This search goes through 8 films that contain silicon to find one with a minimum direct gap of 0.993 eV within 0.100 eV. Candidates are calculated one by one using PBEsol in the unnamed plane-wave code. Earlier calculations give the mean nearest-neighbour distance for each of the candidates, as listed below.

| candidate | crystal structure | film | mean nearest-neighbour distance (Å) |
|---|---|---|---|
| Sr3SiO(100) | Pnma | 7.1 Å | 2.5714 |
| KAgSiO3(001) | C2/c | 5.0 Å | 1.8516 |
| Th5Si5Se4O16(110) | – | 13 Å, Se at the surface | 1.8497 |
| SiC(100) | C2/m | 10.0 Å | 1.7149 |
| Zr5Si5S4O16(001) | – | 13 Å, S at the surface | 1.7976 |
| Si2GeC(100) | Pmn2_1 | 10.1 Å | 1.9900 |
| ZnSiO3(11-20) | R-3 | 7.1 Å | 1.7600 |
| WSiC2(11-20) | P6_3mc | 6.2 Å | 1.8676 |

Among films that contain silicon, a larger mean nearest-neighbour distance mostly goes with a smaller minimum direct gap, according to earlier results. That helps us decide which candidate to try.

The search begins with WSiC2(11-20). Its minimum direct gap is 0.198 eV. Too low. We pick SiC(100), whose mean nearest-neighbour distance is smaller at 1.7149 Å, and obtain 1.012 eV. That matches the target within the tolerance, and the search ends with this crystal.